# A search over crystals of four elements for a given minimum direct gap

The question here is which of 13 crystals of four elements has a minimum direct gap of 1.44 eV, within 0.10 eV. The minimum direct gap is calculated with HSE06@PBE in GPAW 26.7.0, one candidate at a time. The structures used here come from an earlier relaxation with PBE, not with the method used for these values. We already know the mean atomic mass of all the candidates. They are listed here:

```
candidate            mean atomic mass (u)
Li2H2SO (Pm)                         10.7
CsRb3H2Br2 (I4/mmm)                  68.9
HfMoH2O6 (R-3)                       37.2
LaGa2BiO6 (I-42m)                    58.3
Lu2GaInO6 (P-6m2)                    63.0
ZnCd3SeS3 (P3m1)                     72.2
Mg2Cd2TeSe3 (Cm)                     79.7
NaLiI6O16 (P-4)                      43.6
Al3Ga3As2P4 (Pmm2)                   47.0
MgGa4CdO8 (F-43m)                    38.8
Y3Al3Ga2N8 (P3m1)                    37.4
MgHg3SeS3 (Pm)                      100.2
K2NaYF6 (Fm-3m)                      30.4
```

In earlier results for crystals of four elements, the ones with a higher mean atomic mass were mostly the ones whose minimum direct gap was smaller, and that guided the order of the search. First came CsRb3H2Br2. Its minimum direct gap came out at 3.90 eV. The value is too high, so the next choice was MgHg3SeS3, whose mean atomic mass is higher at 100.2 u. It came out at 0.82 eV. The result lies below the target. The next candidate was Mg2Cd2TeSe3, with a lower mean atomic mass of 79.7 u, and it gave 1.73 eV. The short version is that the search found nothing. Its guiding rule and the values we have so far point to a mean atomic mass between 79.7 u and 100.2 u for the crystal we are after. Among the candidates still untried, none has a value in that interval. Of everything we computed, Mg2Cd2TeSe3 was nearest, at 1.73 eV.